The question is which biaxial strain in the (0001) plane brings the density of ZnSiN2 (R3m) to 5.000 g/cm³, within 0.020 g/cm³. Each run uses PET-OMat-S+D3(BJ) in UPET 0.3.1. The search is limited to runs at -2.4, -1.2, 0, +1.2 and +2.4 %.

Starting at +1.2 % gives 4.722 g/cm³. The current value is too low. As stretching a crystal usually lowers its density, the search steps to −1.2 % and obtains 4.898 g/cm³. A straight line through the last two runs reaches the target at about −2.6 %. The nearest available setting, −2.4 %, gives 4.989 g/cm³. That meets the target of 5.000 g/cm³ within tolerance. The search stops here, after three runs.

All runs, in the order made:

```
strain (%)  density (g/cm³)
1.2                   4.722
−1.2                  4.898
−2.4                  4.989
```